Among 10 point defects in crystals that contain tellurium, the search is for one with a change in volume per atom of -0.915 % within 0.100 %, using PBE+D3(BJ) calculations in Quantum ESPRESSO, one candidate at a time.

Earlier calculations give the distance to the site's neighbours of each candidate, as listed below.

| candidate | crystal structure | defect | mean distance to neighbours (Å) |
|---|---|---|---|
| Cd2HgTe2Se | P3m1 | 25% As | 2.617 |
| PbBi2Sb2Te7 | P3m1 | Mg-doped, cell of 36 atoms | 2.977 |
| Sn4Te2Se5S | P3m1 | 25% Bi | 2.996 |
| BiSb3Te4Se2 | P1 | Br-doped, cell of 30 atoms | 3.080 |
| BiSbTe2S | R3m | 25% Pb | 2.847 |
| In4Te2SeS | P3m1 | P-doped, cell of 32 atoms | 2.559 |
| BiTe | P-3m1 | Sb-doped, cell of 36 atoms | 2.987 |
| Cd4TeSe3 | Cm | 25% Sb | 2.813 |
| BiSbTe2Se | R3m | Ge-doped, cell of 35 atoms | 2.987 |
| Bi3Te2Se | P3m1 | 25% S | 2.822 |

For point defects in crystals that contain tellurium, earlier results point to a link: a larger distance to the site's neighbours usually comes with a larger change in volume per atom. The search uses this as a guide.

A first calculation, for Sb-doped BiTe, yields a change in volume per atom of -0.308 %. Too high. Next comes Mg-doped PbBi2Sb2Te7, whose distance to the site's neighbours is smaller, at 2.977 Å, and its result is -0.977 %. With this result, the crystal sought has been found.